### Finding a target density of states near the Fermi level among crystals of space group Cm that contain sulfur

This search goes through 9 crystals of space group Cm that contain sulfur to find a density of states near the Fermi level of 0.26 states/eV per atom, within 0.02 states/eV per atom. We calculate the density of states near the Fermi level with PBEsol in Quantum ESPRESSO 7.5 for one crystal at a time.

The table below lists the mean atomic mass of each candidate, which is already known:

```
candidate   mean atomic mass (u)
RuTeS                         87
Nb5Se3S                       82
Pt3TeSe4S                    118
Hf5Se3S                      129
Ti5Se3S                       56
Zr5Se3S                       81
Pt2Se3S                      110
Cu5TeS4                       57
Cu4HgSe2S3                    71
```

Earlier results for crystals of space group Cm that contain sulfur guide the search. In these crystals, the density of states near the Fermi level is mostly lower when the mean atomic mass is higher. The search starts with Cu5TeS4, whose density of states near the Fermi level comes out as 0.74 states/eV per atom. Since the value is too high, we choose Pt3TeSe4S, with a higher mean atomic mass of 118 u. The calculation gives 0.26 states/eV per atom. So the search ends here, with the crystal it looks for.